### Value of the pressure for a chosen linear thermal expansion coefficient at 300 K in LiI (rock salt)

The task is to find the pressure at which LiI (rock salt) has a linear thermal expansion coefficient at 300 K of 38.28 ×10⁻⁶/K, within 3.00 ×10⁻⁶/K, using PBEsol in Quantum ESPRESSO. Calculations are available only at the following settings: 0, 1.5, 3 and 6 GPa.

The search begins at 0 GPa, with a result of 46.61 ×10⁻⁶/K. A value that is too high at an extreme setting leaves one direction open. The search moves to 3 GPa, which gives 27.17 ×10⁻⁶/K. Drawing a straight line through the last two results puts the target near 1.3 GPa. At 1.5 GPa, the nearest setting, the value is 33.48 ×10⁻⁶/K. The target of 38.28 ×10⁻⁶/K falls between the results for 0 GPa and 1.5 GPa, which are neighbours among the available settings. Neither result is within the tolerance, so the search ends without a match. The nearest value, 33.48 ×10⁻⁶/K, comes from 1.5 GPa, and linear interpolation places the target at about 1.0 GPa.